## Volume per atom of NiS (NiAs type) as a function of biaxial strain in the (0001) plane

Calculations with PBE in VASP 6.6.1 are used to find the biaxial strain in the (0001) plane that brings the volume per atom of NiS (NiAs type) to 13.94 Å³ within 0.03 Å³. Calculations are available only at the following settings: 0, +1.2, +2.4 and +3.6 %.

An initial run is made at +2.4 % and gives 13.74 Å³.

At this stage the result is too low. It is known that stretching a crystal usually gives it more volume. The search therefore moves to +3.6 %, where the value is 13.94 Å³. This meets the tolerance, and the search is complete after two runs.